### Screening crystals that contain zirconium by maximum zone-centre phonon frequency without LO shift

This page tracks a search among 10 crystals that contain zirconium. The goal is a maximum zone-centre phonon frequency without LO shift of 416.3 cm⁻¹, give or take 10.0 cm⁻¹. Candidates are calculated one by one with PET-MAD-S 1.6 in UPET. The table below shows the volume per atom for each candidate. These values come from earlier calculations.

| candidate | volume per atom (Å³) |
|---|---|
| ZrHfC2 (R-3m) | 12.83 |
| Zr10AlGaSi6 (P-31m) | 18.52 |
| Zr2CN (P-3m1) | 12.54 |
| ZrTiGe2 (Amm2) | 17.51 |
| Zr3Hf3TiN7 (I4mm) | 11.62 |
| La2ZrS2N2 (P-6m2) | 20.55 |
| ZrTiO4 (P2/c) | 12.86 |
| ZrHf2TiN4 (Pmm2) | 11.34 |
| ZrAlPd (Imma) | 16.92 |
| ZrHf4CN4 (R3m) | 11.92 |

Earlier results for crystals that contain zirconium show a trend. Those with a larger volume per atom mostly have a lower maximum zone-centre phonon frequency without LO shift. We use this to guide the choice.

1. First up is ZrTiGe2, with a maximum zone-centre phonon frequency without LO shift of 266.2 cm⁻¹.
2. The value falls short. ZrTiO4 has a smaller volume per atom, namely 12.86 Å³. We calculate it and get 795.7 cm⁻¹.
3. The last two results suggest, by a straight line, a volume per atom of about 16.19 Å³. Among those left, ZrAlPd is nearest with 16.92 Å³. It yields 413.1 cm⁻¹.

This is the crystal the search was after. It took three runs to find it.